We search 12 crystals of three elements for a minimum direct gap of 3.3 eV, with a tolerance of 0.1 eV, calculating one candidate at a time with r2SCAN+D3(BJ)-ATM in the unnamed code.

Earlier calculations give the formation energy of each candidate, as listed in the table below.

| candidate | structure | formation energy (eV/atom) |
|---|---|---|
| GaCuO2 | P6_3/mmc | -1.52 |
| TaNbS5 | P1 | -0.93 |
| Cs2PtBr6 | Fm-3m | -1.42 |
| NbAlO4 | Pbcn | -3.10 |
| RbTaO3 | cubic perovskite | -2.87 |
| HfTiO4 | P4/mmm | -3.38 |
| LaTaO4 | P2/c | -3.54 |
| NbAlO4 | P-1 | -2.99 |
| LiAuO | I4/mmm | -1.09 |
| WMoO4 | P-6m2 | -2.05 |
| ZrSO | P4/nmm | -2.86 |
| MgZnSe2 | Pmc2_1 | -1.13 |

Previous work on crystals of three elements shows that a higher formation energy mostly comes with a smaller minimum direct gap, which gives us a sensible order in which to try the candidates. The first candidate is RbTaO3, whose minimum direct gap comes out at 3.0 eV. Since the value is too low, we try NbAlO4 (Pbcn), whose formation energy is lower at -3.10 eV/atom. The result is 3.3 eV. The target of 3.3 eV is met within the tolerance, so this is the crystal we wanted.